Finding the share of In replaced by Al that gives In3AsP2 (Cm) a chosen formation energy

The task is to find the share of In replaced by Al at which the formation energy of In3AsP2 (Cm) reaches -0.5785 eV/atom, within 0.0200 eV/atom. We answer this with MACE-MPA-0 calculations in MACE 0.3.16. The workflow can run calculations only at 0, 33.3, 66.7, 83.3 and 100 %.

We start at 0 % and obtain -0.2329 eV/atom. With the first result too high and the first setting already at the edge of the range, there is only one direction left to search. Running 66.7 % next gives -0.4432 eV/atom. Still short of the target after a step in the right direction, we go on to 83.3 %. The result is -0.4973 eV/atom. We moved in the right direction but are not there yet. Going further, to 100 %, gives -0.5783 eV/atom. Since this is close enough to -0.5785 eV/atom, within the tolerance, no further runs are needed. The search took four runs in total.